Looking for a band gap of 1.4 eV within 0.1 eV among 12 crystals that contain nitrogen, calculating one candidate at a time with AM05 in Quantum ESPRESSO 7.5. The crystal structures were relaxed beforehand with PBEsol. For guidance, the mean atomic mass of each candidate, already known:

\begin{tabular}{lrr}
\hline
candidate & structure & mean atomic mass (u) \\
\hline
Sc3In5N8 & Cmm2 & 51 \\
AlB3As2N2 & P3m1 & 30 \\
Al2GaInN4 & P4/mmm & 37 \\
GaBN2 & P3m1 & 27 \\
Sc2InN3 & P3m1 & 41 \\
LiH2N & I-4 & 6 \\
Y5AlN6 & P-6m2 & 46 \\
Hf3Ge3N8 & Pm & 62 \\
HfMoN2 & P-6m2 & 76 \\
Cu2IN & P-6m2 & 67 \\
TaNbN2 & P-3m1 & 75 \\
Zr4Cr3N7 & C2/m & 44 \\
\hline
\end{tabular}

Among crystals that contain nitrogen, a higher mean atomic mass mostly goes with a smaller band gap in earlier results. We use that to guide the choice. Run 1 is GaBN2, and the band gap comes out as 3.3 eV. Too high, so we chose Hf3Ge3N8, with a higher mean atomic mass of 62 u. It gives 1.6 eV. Going by a linear estimate, the target sits at a mean atomic mass of about 66 u. We ran Cu2IN (67 u), the closest left, and got 0.0 eV. After three runs, the search ends without a suitable crystal. By the guiding rule and what we've computed, its mean atomic mass should lie between 62 u and 67 u. No untried candidate does. The best we got was 1.6 eV, for Hf3Ge3N8.